Target: work function of 5.296 eV (tolerance 0.050 eV). Candidates: 9 sheets that contain tantalum. Method: rev-vdW-DF2, VASP 6.6.1, one candidate per run. Earlier calculations give the following mean nearest-neighbour distance for each candidate.

| candidate | form | mean nearest-neighbour distance (Å) |
|---|---|---|
| TaNbPdS6 | 2 layers | 2.4087 |
| TaMoTe4 | single layer | 2.7514 |
| HfTaTe4 | 3 layers | 2.8258 |
| Ta2PdS6 | 2 layers | 2.4106 |
| TaS2 | parallel, S over S | 2.4737 |
| TaPtTe5 | 2 layers | 2.7369 |
| TaCrTe4 | single layer | 2.7109 |
| TaWS4 | single layer | 2.4316 |
| TaMoO4 | single layer | 2.0533 |

In earlier results for sheets that contain tantalum, mean nearest-neighbour distance and work function mostly move in opposite directions: a larger mean nearest-neighbour distance means a smaller work function. This informs which candidate is tried.

Candidate 1: TaMoTe4, result 5.170 eV.

The value is too low. TaCrTe4, whose mean nearest-neighbour distance is smaller at 2.7109 Å, is calculated next and gives 4.842 eV.

TaCrTe4 does not follow the rule of thumb: its result lies further from the target. Mean nearest-neighbour distance alone does not determine the outcome. Since the value is below the target, TaS2 is chosen for its smaller mean nearest-neighbour distance (2.4737 Å). Result: 5.285 eV.

This crystal fits the search, which ends after three runs.